Calculations with revPBE+D3 in SIESTA determine at which biaxial strain in the (0001) plane the strain normal to the plane of MgZnO2 (R3m) reaches 1.1 %, to within 0.2 %. The accessible settings are limited to -2.4, -1.2, +1.2 and +2.4 %.

The search starts at +1.2 %, which gives -0.8 %.

So far the result is too low. Because a crystal that is stretched in a plane usually gets thinner across it, the search moves to -1.2 %. The result there is 0.8 %.

The last step went the right way but not far enough. The next run, further on at -2.4 %, gives 1.6 %.

No available setting reaches 1.1 % within tolerance. The target lies between the results for -2.4 % and -1.2 %, and -1.2 % is the closer, at 0.8 %. A linear estimate places the target at about -1.6 %.